Finding the biaxial strain in the (001) plane that gives MnF2 (rutile) a chosen volume per atom

We want the biaxial strain in the (001) plane at which MnF2 (rutile) has a volume per atom of 13.186 Å³, with a tolerance of 0.030 Å³. Each run is a PBEsol calculation in VASP. For this question, the set of allowed settings is fixed: 0, +1.2, +2.4 and +3.6 %.

At 0 %, the first run gives 13.027 Å³. At this point the result is too low. It is known that stretching a crystal usually gives it more volume. Applying this, the next setting is +1.2 %, and the run gives 13.192 Å³. The value is close enough to the target of 13.186 Å³, so no further run is needed. If we interpolate between the runs, the setting for exactly 13.186 Å³ is about +1.16 %.